# Determination of the biaxial strain in the (111) plane required for a target in-plane stress in ZrCu (CsCl type)

The biaxial strain in the (111) plane at which the in-plane stress of ZrCu (CsCl type) reaches -5.484 GPa, within 0.500 GPa, was determined from EAM calculations performed with LAMMPS 22 Jul 2025. The search is limited to the values -2, -1, +1 and +2 %, at which calculations can be performed.

A value of 4.401 GPa resulted from the initial run at +2 %. The value obtained so far was too high. Since more stretching needs more tensile stress, the search moved to -1 %, which gave -2.625 GPa. A linear estimate from the previous two runs suggests -2.2 %. Accordingly, -2 % was chosen as the nearest available setting, yielding -5.530 GPa. The deviation from the target of -5.484 GPa is smaller than the tolerance, and the search was stopped at this point.